At which pressure does the lattice parameter a of YSc2N3 (P-3m1) reach 3.2247 Å? We allow a tolerance of 0.0030 Å and find the answer with PBE calculations in Quantum ESPRESSO 7.5. Only the following settings are open to us for calculations: 0, 3, 6 and 12 GPa. Any answer must come from one of these.

We begin at 0 GPa. This first run gives 3.2868 Å.

At this point the result is too high. Here a basic fact helps us: pressure usually shortens the lattice parameters. Following it, we choose 6 GPa for the next run and obtain 3.2527 Å.

A straight line through the last two runs reaches the target at about 10.9 GPa. The nearest setting available is 12 GPa, and it gives 3.2228 Å.

This is within the tolerance, so we stop. In total the search needed three runs.